At what pressure does the melting point of Mg2Sn (antifluorite) come to 1030 K, within a tolerance of 8 K? Calculations with r2SCAN in VASP 6.6.1 are used to find out. Melting points come from a machine-learned potential, with a correction to r2SCAN. Calculations for this entry are available only at 0, 2, 4 and 6 GPa.

The opening run is made at 6 GPa and comes out at 981 K.

The opening run sat at the end of the available range and fell short of the target. Only one direction is left to try, so 4 GPa follows, with a result of 1031 K.

The value is close enough to the target of 1030 K, which ends the search after two runs.

If one interpolates between the runs, the point where the value is exactly 1030 K lies near 4.04 GPa.